Among 11 crystals that contain cadmium, the aim is a band gap of 0.815 eV (tolerance 0.090 eV). Candidates are calculated one by one using r2SCAN in GPAW.

Previous calculations provide the following values of formation energy for the candidates:

```json
[
  {"candidate": "Cd2SiSnAs4", "structure": "Ama2", "formation energy (eV/atom)": -0.1631},
  {"candidate": "Zn3CdTe4", "structure": "P-43m", "formation energy (eV/atom)": -0.5598},
  {"candidate": "HgCdSe2", "structure": "P3m1", "formation energy (eV/atom)": -0.5142},
  {"candidate": "CaCd2Sb2", "structure": "P-3m1", "formation energy (eV/atom)": -0.5864},
  {"candidate": "Mg2CdWO6", "structure": "Imm2", "formation energy (eV/atom)": -2.1668},
  {"candidate": "CdCO3", "structure": "R-3c", "formation energy (eV/atom)": -1.5132},
  {"candidate": "Cd3Ag2Sn", "structure": "C2/m", "formation energy (eV/atom)": 0.0508},
  {"candidate": "CdMoSnO6", "structure": "P312", "formation energy (eV/atom)": -1.7516},
  {"candidate": "CdSn2Te2Se", "structure": "P3m1", "formation energy (eV/atom)": -0.3474},
  {"candidate": "SrCd2As2", "structure": "P-3m1", "formation energy (eV/atom)": -0.7833},
  {"candidate": "Cd2Bi2S4IBr", "structure": "Cm", "formation energy (eV/atom)": -0.7078}
]
```

Among crystals that contain cadmium, previous calculations indicate that those with a higher formation energy tend to have a smaller band gap. The search uses this trend.

The search begins with Cd2Bi2S4IBr. Its calculated band gap is 2.081 eV. To lower the result, the search moves to a higher formation energy with Cd3Ag2Sn (0.0508 eV/atom), which gives 0.000 eV. A straight line through the last two results puts the target at a formation energy of about -0.2463 eV/atom. Of the remaining candidates, Cd2SiSnAs4 comes nearest (-0.1631 eV/atom) and gives 0.000 eV. The result falls short of the target. We turn to CaCd2Sb2, whose formation energy is lower at -0.5864 eV/atom, and obtain 0.528 eV. Within the candidate set, the search yields no hit. The expected formation energy of the wanted crystal, inferred from the results and the guiding rule, lies between -0.7078 eV/atom and -0.5864 eV/atom. No untried candidate falls in this range. The closest computed value is 0.528 eV, for CaCd2Sb2.